# Which of the crystals of two elements has the wanted minimum direct gap

One at a time, 14 crystals of two elements are calculated with revTPSS in VASP until one has a minimum direct gap of 1.846 eV, within 0.200 eV. The structures had been relaxed beforehand with PBE. The mean atomic mass of each candidate is already known and is listed below.

\begin{tabular}{lrr}
\hline
candidate & structure & mean atomic mass (u) \\
\hline
MgO2 & Pa-3 & 18.8 \\
ZrO2 & Pca2\_1 & 41.1 \\
ZrO2 & I4\_1/amd & 41.1 \\
Si3N4 & P6\_3/m & 20.0 \\
Ge3N4 & I-43d & 39.1 \\
In2O3 & Fdd2 & 55.5 \\
SiGe & Cm & 50.4 \\
ZnS & P6\_3mc & 48.7 \\
GeSe2 & Fdd2 & 76.9 \\
Au2O3 & Fdd2 & 88.4 \\
Si7Sn & Pmm2 & 39.4 \\
TiO2 & I4\_1/amd & 26.6 \\
SiC & R3m & 20.0 \\
MgF2 & rutile & 20.8 \\
\hline
\end{tabular}

In earlier results for crystals of two elements, the minimum direct gap was mostly smaller where the mean atomic mass was higher. This rule, limited to crystals of two elements, informs the selection. Au2O3 is calculated first and gives 1.274 eV. The result falls short. Choosing a lower mean atomic mass leads to GeSe2 (76.9 u), which gives 1.797 eV. The crystal matches the target of 1.846 eV, so no further crystals need checking.